PET-OMAD-S calculations in UPET are used to find, among 13 crystals that contain aluminium, one with a shear modulus of 71.3 GPa. A result within 5.0 GPa counts as a match. Candidates are calculated one by one.

Earlier calculations provide these values of the mean nearest-neighbour distance:

| candidate | mean nearest-neighbour distance (Å) |
|---|---|
| Al4Pt (I4/mmm) | 2.735 |
| AlPt (P2_13) | 2.595 |
| Mg4AlSb (R-3m) | 2.804 |
| Sc4AlN5 (C2/m) | 2.170 |
| Al6RhIr (P-6m2) | 2.677 |
| Al3Ag (I4/mmm) | 2.850 |
| LiAlAu2 (Heusler) | 2.687 |
| AlGaIn2As4 (Cm) | 2.502 |
| Al4Co3Os (Im-3m) | 2.491 |
| Al4GaInAs4P2 (Pmm2) | 2.412 |
| AlBPN (R3m) | 1.765 |
| AlInP2 (P3m1) | 2.412 |
| YSc2Al3N6 (P3m1) | 2.143 |

For crystals that contain aluminium, the shear modulus mostly falls as the mean nearest-neighbour distance rises. Earlier results show this. The choice of the next candidate follows it.

The first run is for AlBPN. Its shear modulus is 101.2 GPa. Above the target. The search turns to YSc2Al3N6, whose mean nearest-neighbour distance is 2.143 Å, a larger value. Its result is 143.9 GPa. The run for YSc2Al3N6 went the wrong way. The mean nearest-neighbour distance evidently does not settle the outcome by itself. Since the value is above the target, we try AlPt, with a larger mean nearest-neighbour distance of 2.595 Å. This gives 71.1 GPa. The target is met by AlPt, whose value is 71.1 GPa.